**Finding the pressure at which B2AsN (P-4m2) reaches a target volume per atom**

Using r2SCAN in VASP, we searched for the pressure at which the volume per atom of B2AsN (P-4m2) equalled 9.2 Å³ within 0.1 Å³. Only 0, 2, 4 and 8 GPa were open to calculation, so the answer had to be chosen from among these values.

Starting at 0 GPa, we found 9.6 Å³.

The result so far was too high. Since pressure lowers the volume per atom, the next run used 2 GPa, which gave 9.5 Å³.

A straight line through the last two runs reached the target at about 8.0 GPa. The nearest available setting was 8 GPa, which gave 9.2 Å³.

This was within the tolerance of the target, and the search ended after three runs.